This section looks for the pressure at which the electronic permittivity of LaAgO2 (R-3m) comes to 5.056 (to within 0.010). The calculations use PBEsol in VASP 6.6.1. A run may be requested at 0, 2.5, 5 and 10 GPa, but not at any other setting.

The first run, at 0 GPa, gives 4.923. With the first run already at an end of the range and its value too low, there was just one direction left to go. Moving that way to 2.5 GPa gave 4.990. From the last two runs, a linear estimate places the target near 5.0 GPa. The run at 5 GPa, the nearest available, yields 5.056. This is within the tolerance of the target, and the search is complete.